## Matching a specified formation energy among crystals that contain molybdenum

Target: formation energy of −0.21 eV/atom, tolerance 0.03 eV/atom. Candidates: 8 crystals that contain molybdenum. Method: rSCAN. Program: VASP 6.6.1. Calculations are made one candidate at a time. Candidates and their known mean atomic mass:

\begin{tabular}{lrr}
\hline
candidate & structure & mean atomic mass (u) \\
\hline
ReWMoS9 & P3m1 & 63 \\
TaMoN2 & P6\_3/mmc & 76 \\
AlMoN2 & P3m1 & 38 \\
MoSi2 & P6\_222 & 51 \\
NbW4MoSi8Ge4 & Amm2 & 80 \\
ReWMoO9 & P3m1 & 51 \\
W3Mo & R-3m & 162 \\
CrMo7N8 & P3m1 & 52 \\
\hline
\end{tabular}

The choice is guided by earlier results for crystals that contain molybdenum: in these, the formation energy is mostly higher where the mean atomic mass is higher. The first candidate is ReWMoO9. Its formation energy is −2.00 eV/atom. To raise the result, W3Mo is chosen, whose mean atomic mass is higher (162 u). Its value is 0.00 eV/atom. Since the value exceeds the target, the search moves to a lower mean atomic mass. NbW4MoSi8Ge4, at 80 u, gives −0.20 eV/atom. The search is complete: the crystal sought has been identified after three runs.